Matching a target shear modulus within crystals of space group I4_1/a that contain oxygen

Target: a shear modulus of 36.2 GPa, within 2.0 GPa. Candidates: 14 crystals of space group I4_1/a that contain oxygen. Each is calculated in turn with PET-OMAD-S in UPET.

The following table gives the volume per atom of the candidates. These values come from earlier calculations.

```
candidate,volume per atom (Å³)
BiPO4,11.7
SrWO4,14.4
WPbO4,14.8
BiVO4,12.6
NiAu2O4,11.6
BaMoO4,16.5
BiAsO4,12.7
CaMoO4,12.8
CaWO4,12.8
YAsO4,11.7
RbTcO4,18.6
ZrHfO4,11.0
SnSiO4,9.8
BaWO4,16.5
```

Earlier results for crystals of space group I4_1/a that contain oxygen show a trend. Those with a larger volume per atom mostly have a lower shear modulus. This guides the choice of candidates. The first candidate is WPbO4. Its shear modulus comes out as 22.9 GPa. Too low. The next pick is CaMoO4, whose volume per atom is smaller, at 12.8 Å³. It gives 35.2 GPa. The condition is fulfilled by this crystal. No further candidates are examined.